The aim is to find, among 11 crystals that contain titanium, one with a maximum zone-centre phonon frequency without LO shift of 634.1 cm⁻¹ (tolerance 10.0 cm⁻¹). Candidates are calculated one by one using PET-OMat-S in UPET 0.3.1. Values of volume per atom from earlier calculations are listed for every candidate below.

```
candidate   structure  volume per atom (Å³)
ZrTi7N4            Cm                  12.9
TiTa3Ru4         Cmmm                  15.6
La3YTi4O12      Im-3m                  12.3
TiWN           I4_1md                  12.3
Hf2Ti2NbN5        R3m                  10.7
HfTi2RuO8          P2                  12.4
Ti2NiSi6       I4/mmm                  15.3
TiTaC2         P4/mmm                  10.7
Ti2VNiSi4          Pm                  13.8
TiTa2Nb2N5        R3m                  10.7
Ti3Al3Ru2        Pmm2                  15.1
```

Earlier work on crystals that contain titanium suggests that their volumes per atom and maximum zone-centre phonon frequencies without LO shift mostly move in opposite directions, a larger volume per atom going with a lower maximum zone-centre phonon frequency without LO shift. That guided the selection here.

Starting with La3YTi4O12, the calculated maximum zone-centre phonon frequency without LO shift is 656.5 cm⁻¹. As the result exceeds the target, the next candidate has a larger volume per atom. HfTi2RuO8 (12.4 Å³) yields 772.8 cm⁻¹. The rule of thumb fails for HfTi2RuO8: its result is further from the target than before. Volume per atom therefore cannot be the only factor, and the search continues. With the result too high, the next choice is Ti2VNiSi4, which has a larger volume per atom (13.8 Å³). The calculation gives 458.0 cm⁻¹. Draw a straight line through the last two results. It reaches the target near a volume per atom of 13.0 Å³. The closest remaining candidate is ZrTi7N4 (12.9 Å³), and it gives 627.2 cm⁻¹. That matches 634.1 cm⁻¹ closely enough, so the search stops after four runs.